## Ir (fcc): adjusting biaxial strain in the (001) plane to reach a required mean nearest-neighbour distance

The task is to find the biaxial strain in the (001) plane at which Ir (fcc) has a mean nearest-neighbour distance of 2.666 Å, to within 0.003 Å. Calculations with PBEsol, run in GPAW, are used for this. The admissible settings are -1.5, 0, +1.5 and +3 %, and no values between them are computed.

Starting at 0 %, the calculation gives 2.707 Å.

The value so far is too high. Since stretching a crystal usually moves its atoms apart, the next setting is −1.5 %, which gives 2.666 Å. Since this value is within the tolerance, no further run is needed. In total, the search took two runs.